Matching a wanted effective electron mass within a set of crystals that contain boron

Among 11 crystals that contain boron, one was sought whose effective electron mass came to 0.49 mₑ, to within 0.01 mₑ. The candidates were calculated one by one with PBEsol, using VASP.

Values of the band gap, known for each candidate from earlier work, are given in the table below.

| candidate | structure | band gap (eV) |
|---|---|---|
| Sr2BBrN2 | R-3m | 2.4 |
| Ga3B3AsN5 | Cm | 0.6 |
| BSbO4 | I-4 | 2.6 |
| CaSnB2O6 | R-3 | 3.9 |
| B3PN2 | Imm2 | 0.5 |
| Al3BAsP3 | Pmm2 | 0.6 |
| Sc6Al3GaB2N12 | P31m | 2.2 |
| Al5B2N7 | R3m | 2.9 |
| LiMgBO3 | C2/c | 4.6 |
| Ga3In2B3N8 | Pm | 0.4 |
| LiSiBS4 | I-4 | 2.9 |

Previous results had indicated that, among crystals that contain boron, a larger band gap usually meant a larger effective electron mass, and candidates were chosen with this in view. The first candidate was Ga3In2B3N8, whose effective electron mass came out at 0.26 mₑ. This was too low, so a crystal with a larger band gap was taken next: LiSiBS4, whose band gap was 2.9 eV. It gave 0.50 mₑ. This crystal was therefore the one sought, and the search ended after two runs.